From a set of 14 crystals of three elements, a crystal with a mean nearest-neighbour distance of 3.04 Å, allowing a deviation of 0.04 Å, is to be found. Each candidate is calculated individually in the unnamed code at the HSE12 level.

The mean atomic mass of each candidate is already known and is listed in the following table.

```
candidate  structure  mean atomic mass (u)
TiAlAg2       P4/mmm                 72.65
CaZnTe2        P-31m                 90.16
Ru3WO8          Immm                 51.25
Ta2VN3           R32                 75.81
CdCo2Si       P4/mmm                 64.59
VW2N3            R32                 76.77
Mg2NbO3        P-3m1                 31.59
Al4RuOs       P2_1/c                 66.54
Mg2VO3          C2/m                 24.59
GaNi5P        P4/mmm                 56.31
Mg2TaO3        P-3m1                 46.26
TiCu4Ir        F-43m                 82.38
GaFe2Pt        F-43m                 94.12
Ca2ZnTe3      P6_322                 88.06
```

Earlier results for crystals of three elements show that those with a higher mean atomic mass mostly have a larger mean nearest-neighbour distance. This is used to guide the choice of candidates. As the first candidate, Al4RuOs is calculated, and its mean nearest-neighbour distance comes out as 2.55 Å. A higher mean atomic mass is sought in the next candidate because the last result lies below the target. This leads to CaZnTe2, with 90.16 u, which gives 3.02 Å. The target is thereby met within the tolerance, and this crystal is taken as the one looked for.